Among 12 crystals of space group P3m1, one with a minimum optical phonon frequency of 22.5 cm⁻¹, within 4.0 cm⁻¹, was to be found. Candidates were calculated one at a time with PBEsol in GPAW 26.7.0. The candidates are listed below together with their mean atomic mass, known from before.

```
candidate	mean atomic mass (u)
LaLuO3	72.38
AlIn3SbAs3	89.75
CdHg2Se3	125.08
AlNiRu	62.25
HfMo2SiC4	55.81
BaHfS3	82.40
In2CS	68.43
TiSi2C3	23.34
Al2CuRh	55.10
Si2GeSn	61.88
Zn2HgTe2S	103.10
AlBPN	20.69
```

Among crystals of space group P3m1, earlier results indicate that the minimum optical phonon frequency is mostly lower where the mean atomic mass is higher. This served as a guide in the search.

The first calculation was done for TiSi2C3 and gave a minimum optical phonon frequency of 128.4 cm⁻¹. To bring the result down, AlIn3SbAs3 was taken next, as its mean atomic mass of 89.75 u is higher. It gave 31.0 cm⁻¹. A straight line through the last two results puts the target at a mean atomic mass of about 95.55 u. Of the candidates left, Zn2HgTe2S comes nearest (103.10 u), and it gave 21.4 cm⁻¹. This agrees with the target of 22.5 cm⁻¹ within the tolerance, and the search was concluded with this crystal. In total, three runs were made.